Which of the 16 point defects in crystals that contain tantalum has a defect formation energy of 1.72 eV, within 0.30 eV, is found by calculating candidates in turn with PBEsol in the unnamed plane-wave code.

For each candidate, the maximum shift of a host atom is already available from previous calculations:

| candidate | crystal structure | defect | max. shift of a host atom (Å) |
|---|---|---|---|
| Ta5Si3 | P6_3/mcm | C interstitial, cell of 33 atoms | 0.06 |
| ZrTa4C5 | R-3m | Zr-on-Ta antisite (site 2 of 2), cell of 40 atoms | 0.05 |
| Ta3W2 | Fmmm | W vacancy, cell of 34 atoms | 0.11 |
| TiTaC2 | R-3m | Ti vacancy, cell of 27 atoms | 0.08 |
| HfTa2Nb3N6 | Amm2 | Nb-on-Ta antisite (site 2 of 2), cell of 24 atoms | 0.02 |
| Y2TaNbO8 | C2 | O interstitial, cell of 25 atoms | 0.85 |
| Li2TaNbO6 | R3 | Li-on-Ta antisite, cell of 40 atoms | 0.24 |
| TaMoN2 | P-3m1 | H interstitial, cell of 33 atoms | 0.07 |
| MgTa2O6 | Pmn2_1 | Mg vacancy, cell of 35 atoms | 0.20 |
| TaNb7As2P6 | Cm | As vacancy (next to 6 Nb), cell of 31 atoms | 0.05 |
| TaNb2C3 | P2/m | Nb vacancy (site 3 of 3), cell of 23 atoms | 0.07 |
| TaNbAsP | Imm2 | As-on-P antisite, cell of 36 atoms | 0.05 |
| TaSn2SeS5 | – | Sn vacancy, sheet, cell of 35 atoms | 0.52 |
| TaSi2 | P6_222 | Ta vacancy, cell of 26 atoms | 0.17 |
| ZrTa5C6 | P-3m1 | C vacancy (site 1 of 3), cell of 47 atoms | 0.04 |
| Ta3Nb4VN8 | Cm | Nb vacancy (site 2 of 4), cell of 31 atoms | 0.14 |

Earlier results for point defects in crystals that contain tantalum show that those with a larger maximum shift of a host atom mostly have a higher defect formation energy. This guides the choice of the next candidate.

For the Mg vacancy in MgTa2O6, the first candidate, the calculated defect formation energy is 8.11 eV.

Too high. Next is a crystal with a smaller maximum shift of a host atom, namely the Nb-on-Ta antisite in HfTa2Nb3N6 (0.02 Å), which gives −0.17 eV.

Linear estimate: maximum shift of a host atom about 0.06 Å. Nearest remaining candidate: the C interstitial in Ta5Si3, 0.06 Å. Result: −3.05 eV.

The rule of thumb fails for the C interstitial in Ta5Si3, whose result moved away from the target. So the maximum shift of a host atom is not sufficient as a guide, and the search proceeds. Since the value is below the target, we move to a larger maximum shift of a host atom and take the Ta vacancy in TaSi2, whose maximum shift of a host atom is 0.17 Å. The result is 3.61 eV.

A straight line through the last two results puts the target at a maximum shift of a host atom of about 0.14 Å. Of the remaining candidates, the Nb vacancy in Ta3Nb4VN8 comes nearest (0.14 Å). It gives 4.04 eV.

Contrary to the rule of thumb, the Nb vacancy in Ta3Nb4VN8 lies further from the target. Hence the maximum shift of a host atom does not decide alone, and the search goes on. To lower the result, the H interstitial in TaMoN2 is taken next, with a smaller maximum shift of a host atom of 0.07 Å. It gives 1.78 eV.

The result is within the tolerance, so this is the crystal that was looked for.